We sought the share of In replaced by Ga at which the density of InAs (zinc blende) reaches 5.27 g/cm³ within 0.01 g/cm³, using PBE calculations in ABINIT. Calculations are available only at the following settings: 0, 25, 50, 75 and 100 %.

We began at 75 %, which yields 5.14 g/cm³. The value falls short of the target. To establish the direction of change, a second calculation was performed at 25 %, yielding 5.27 g/cm³. The tolerance is thus satisfied, and the search terminates after two runs.